For NbCrN2 (R-3m), the pressure is sought at which the change in volume per atom comes to −5.6 % (within 0.2 %). Calculations with PBEsol in Quantum ESPRESSO 7.5 were used for this. Only a fixed set of settings can be used for the runs, namely 5, 10, 15 and 20 GPa.

The initial run was done at 15 GPa and yields −4.5 %. Too high a value is obtained. To find the direction, a further run was made at 20 GPa, with a result of −5.7 %.

With this, the tolerance is satisfied and the search was stopped. Interpolating between the runs, a value of exactly −5.6 % is estimated at about 19.58 GPa.